# Finding the pressure that gives TaMoN2 (P-6m2) a chosen density

The question is which pressure brings the density of TaMoN2 (P-6m2) to 12.19 g/cm³, within 0.02 g/cm³. Calculations with CHGNet 0.3.0 in the chgnet package answer it. The set of possible settings is limited to 0, 2, 4 and 6 GPa.

Run one is at 0 GPa. It gives 11.97 g/cm³. The value so far is too low. It is known that pressure raises the density. This points to 4 GPa. The run there gave 12.13 g/cm³.

The linear estimate from the last two runs is about 5.5 GPa. The closest setting on offer is 6 GPa. The result is 12.22 g/cm³. The search ends without a match. The target of 12.19 g/cm³ lies between the results for 4 GPa and 6 GPa. Both results fall outside the tolerance. 6 GPa comes closest, with 12.22 g/cm³. Linear interpolation puts the target at about 5.3 GPa.